Calculations with PBE in the unnamed code are used to find at which strain along [1-100] under uniaxial stress the volume per atom of CsScMo2O8 (P-3m1) comes to 20.896 Å³, within 0.006 Å³. The available settings are -1, -0.5, 0, +0.5 and +1 %. No other settings can be run.

We start at 0 %. The result is 20.959 Å³. The value so far is too high. Since stretching a crystal usually gives it more volume, the next setting is −0.5 %. It gives 20.929 Å³.

Drawing a straight line through the last two results gives about −1.05 %. At −1 %, the nearest setting, the result is 20.898 Å³. The result meets the target of 20.896 Å³ within the tolerance. The search ends after three runs.

The following table gives every run in sequence.

| strain (%) | volume per atom (Å³) |
|---|---|
| 0 | 20.959 |
| −0.5 | 20.929 |
| −1 | 20.898 |